Step by step: reaching a chosen minimum optical phonon frequency in Al2GaSb2As (Imm2) by changing the pressure

Here we search for the pressure that gives Al2GaSb2As (Imm2) a minimum optical phonon frequency of 54.36 cm⁻¹, with a tolerance of 0.70 cm⁻¹, by running PBEsol calculations in VASP. Runs are available at 0, 1.5, 3, 4.5 and 6 GPa and at no other settings.

We start at 6 GPa and get 47.19 cm⁻¹.

The value from the first run, made at the end of the range, is too low. The remaining settings all lie on one side, so 3 GPa comes next. It yields 54.58 cm⁻¹.

This lies within the tolerance, so we are done.

If we interpolate between our runs, the setting that gives exactly 54.36 cm⁻¹ is about 3.09 GPa.